Of 10 crystals of space group Pm-3m, which reaches a shear modulus of 40 GPa, within 6 GPa? Calculations with PBE in VASP answer this, one candidate at a time. Earlier calculations give the volume per atom for each candidate, as follows.

```
candidate  volume per atom (Å³)
Y4PSe3                   23.619
LaB6                     10.242
MgNi3C                   11.146
Ca3SbN                   23.148
Hf3NbN4                  11.444
Ti3NbN4                   9.933
TcN                      10.920
Ba4SeS3                  34.138
Ba4Se3S                  35.990
Zr3NbN4                  11.788
```

For crystals of space group Pm-3m, earlier results link a larger volume per atom to a lower shear modulus in most cases. The choice follows this rule.

The search starts with Ba4Se3S, which gives 22 GPa. The result lies below the target, so Ba4SeS3 is tried next, as its volume per atom is smaller (34.138 Å³). It gives 24 GPa. The value falls short of the target, so the next candidate has a smaller volume per atom. Y4PSe3, at 23.619 Å³, gives 44 GPa. The result is within the tolerance. This crystal is the one sought, found after three runs.